Tuning the elastic constant C12 of Rb (bcc) by pressure

For Rb (bcc), we search for the pressure that gives an elastic constant C12 of 11.7 GPa within 0.7 GPa. The runs use PET-OMAD-S in UPET 0.3.1. Calculations are available only at 0, 2, 4 and 6 GPa.

A first run at 0 GPa yields 4.3 GPa. The search began at an end of the available settings. That result falls short of the target. The next candidate is 4 GPa, on the only side left. It yields 12.1 GPa. The tolerance is met, and the search ends here. Interpolated, the setting for exactly 11.7 GPa is about 3.79 GPa.